Which of 12 crystals of three elements has a density of 5.762 g/cm³, within 0.400 g/cm³? The density is calculated for one candidate at a time with PET-OMat-S in UPET 0.3.1. The candidates, with their known mean atomic mass:

```
candidate     structure  mean atomic mass (u)
Co7W3Mo3            R3m                  96.3
CaMgH4           P2_1/m                  11.4
Zr5CN4             I4/m                  52.4
V2WO8              Cmm2                  37.6
ScAuSn     half-Heusler                 120.2
IrMo3O8             R-3                  50.7
Zr2GaFe3       P6_3/mmc                  70.0
Pd2Pt4Ge3          Amm2                 134.6
TiAl2Ni3          P-3m1                  46.3
CaTiCo10         P6/mmm                  56.4
Al3As2P           I-4m2                  43.6
SiGe3O8            P2/m                  31.2
```

The choice is guided by earlier results for crystals of three elements, in which the density is mostly higher where the mean atomic mass is higher. The first candidate, IrMo3O8, gives a density of 7.835 g/cm³. The value is too high. SiGe3O8 is calculated next, because its mean atomic mass of 31.2 u is lower. The result is 5.554 g/cm³. The search ends here, as this crystal fulfils the requirement.